# Identifying, among films with (001) faces that contain silicon, a crystal with a specified density of states near the Fermi level

The search covers 16 films with (001) faces that contain silicon, of which one with a density of states near the Fermi level of 0.548 states/eV per atom, to within 0.020 states/eV per atom, is required. Each candidate is calculated individually with r2SCAN in VASP.

The table below lists the mean nearest-neighbour distance of each candidate, taken from earlier calculations.

\begin{tabular}{lrrr}
\hline
candidate & crystal structure & film & mean nearest-neighbour distance (Å) \\
\hline
HfNi2Si(001) & Pmma & 6.0 Å & 2.39 \\
Ta2NbSi6(001) & C222 & 6.6 Å & 2.60 \\
Co3Ni2Si10(001) & C2/m & 8.0 Å & 2.29 \\
HfSi(001) & Pnma & 5.2 Å & 2.54 \\
NiRuSiGe(001) & P2\_1 & 13.9 Å & 2.37 \\
TiNbSi4(001) & C2/m & 21.5 Å & 2.48 \\
ZrTiSi4(001) & P2/c & 4.3 Å & 2.46 \\
LaSi(001) & Pnma & 6.0 Å & 2.71 \\
HfTa2Si6(001) & C222 & 6.6 Å & 2.57 \\
TiSi(001) & Pnma & 5.0 Å & 2.46 \\
LaNiSi2(001) & Cmcm & 8.2 Å & 2.52 \\
TiSi2(001) & Cmcm & 7.1 Å & 2.45 \\
Ni2SiGe(001) & P2\_1/m & 11.3 Å & 2.29 \\
TiIrSi2(001) & P2\_1/m & 12.0 Å & 2.41 \\
PtSi(001) & Pnma & 11.8 Å & 2.40 \\
ZrSi(001) & Pnma & 10.6 Å & 2.57 \\
\hline
\end{tabular}

Previous results for films with (001) faces that contain silicon indicate that the density of states near the Fermi level is mostly higher where the mean nearest-neighbour distance is larger. This relation informs the selection.

The search begins with TiIrSi2(001), whose density of states near the Fermi level is calculated to be 0.505 states/eV per atom. Since the value falls short of the target, the next candidate should have a larger mean nearest-neighbour distance. The choice falls on TiSi2(001) (2.45 Å), which gives 0.421 states/eV per atom. With TiSi2(001), the result moves away from the target, in contrast to what the rule of thumb suggests. Since the mean nearest-neighbour distance is clearly not decisive by itself, the search is continued. To raise the result, the search moves to a larger mean nearest-neighbour distance, selecting LaNiSi2(001) (2.52 Å). The value obtained is 0.543 states/eV per atom. The result matches the target of 0.548 states/eV per atom, so this crystal is the one sought.